Volume per atom of BN (R3m) as a function of biaxial strain in the (0001) plane

This section determines the biaxial strain in the (0001) plane at which BN (R3m) has a volume per atom of 8.723 Å³, within 0.030 Å³, using LDA in GPAW. Only the following settings are available for the runs: -1, 0, +1 and +2 %.

A first run at +1 % results in 8.660 Å³.

It is known that stretching a crystal usually gives it more volume. As the current value is too low, the next setting is +2 %, and it gives 8.825 Å³.

The search ends without a match. Between +1 % and +2 %, which are neighbours among the available settings, the target of 8.723 Å³ is bracketed, yet both results miss the tolerance. The nearer one belongs to +1 % (8.660 Å³), and linear interpolation puts the target at about +1.4 %.